**A target density of states near the Fermi level in crystals of space group P-6m2**

The goal: among 8 crystals of space group P-6m2, find a density of states near the Fermi level of 0.76 states/eV per atom. Within 0.01 states/eV per atom is fine. The density of states near the Fermi level comes from LDA, run in ABINIT, candidate by candidate. Structures first, then these numbers. The structures were relaxed with PBE.

What we know going in is the mean atomic mass of every candidate:

\begin{tabular}{lr}
\hline
candidate & mean atomic mass (u) \\
\hline
TaNbN2 & 75 \\
GaBC & 31 \\
TaMoN2 & 76 \\
ZnBC & 29 \\
HfNbN2 & 75 \\
WMoBr2N2 & 78 \\
NbMoN2 & 54 \\
SiBC & 17 \\
\hline
\end{tabular}

Here is a useful trend. Among crystals of space group P-6m2, when the mean atomic mass is higher, the density of states near the Fermi level is mostly higher too. Earlier results show this. We follow it.

Start with HfNbN2. It comes out at 0.35 states/eV per atom. Too low. So next we want a higher mean atomic mass. That's WMoBr2N2, at 78 u. It gives 0.75 states/eV per atom. So this is the crystal we were looking for.